## Selecting from crystals that contain sodium by formation energy

To find a crystal among 10 crystals that contain sodium with a formation energy of -2.02 eV/atom, within 0.08 eV/atom, the candidates were calculated one by one with PBE, using Quantum ESPRESSO 7.5. The table below gives the mean atomic mass of every candidate, which was known beforehand.

| candidate | structure | mean atomic mass (u) |
|---|---|---|
| Na2V3MnO8 | R3 | 27.27 |
| CsNaCd8Bi6 | Pmmm | 144.32 |
| Na2Au2TeSe | Amm2 | 107.75 |
| NaInO2 | P4mm | 42.45 |
| K2Na2Pb2P3N | Fmm2 | 64.55 |
| NaZnP2HO7 | P-1 | 21.94 |
| K5NaS3 | P-62m | 34.96 |
| Na2VF6 | C2/m | 23.43 |
| NaI3O8 | P-4 | 44.31 |
| Na2MnZnBi2 | P-4m2 | 97.38 |

In selecting candidates, I relied on the trend found earlier for crystals that contain sodium: those with a higher mean atomic mass mostly showed a higher formation energy.

First, Na2VF6 was calculated, with a result of -2.89 eV/atom.

The result was too low. A candidate with a higher mean atomic mass was therefore chosen, K2Na2Pb2P3N at 64.55 u, and it gave 0.09 eV/atom.

A straight line through the last two results gave about 35.43 u for the mean atomic mass at the target. The candidate left closest to this was K5NaS3, at 34.96 u, and it gave -0.90 eV/atom.

Since the result was too high, the next candidate was chosen with a lower mean atomic mass. This was Na2V3MnO8 (27.27 u), which gave -2.08 eV/atom.

This was the crystal that had been sought, and the search ended there.